The question addressed here is at which pressure the lattice parameter a of GeSnPb4 (P3m1) comes to 4.615 Å, allowing a deviation of 0.004 Å. Calculations with MACE-MPA-0, run in MACE, are used to answer it. Runs can be carried out at 0, 0.5, 1 and 1.5 GPa and at no other settings.

The first run, at 0.5 GPa, gives 4.667 Å. The value so far was too high, and since pressure usually shortens the lattice parameters, the search moved to 1.5 GPa, which gave 4.614 Å.

The result falls within the tolerance around the target 4.615 Å, which ended the search after two runs. If the runs are interpolated, exactly 4.615 Å is expected at about 1.481 GPa.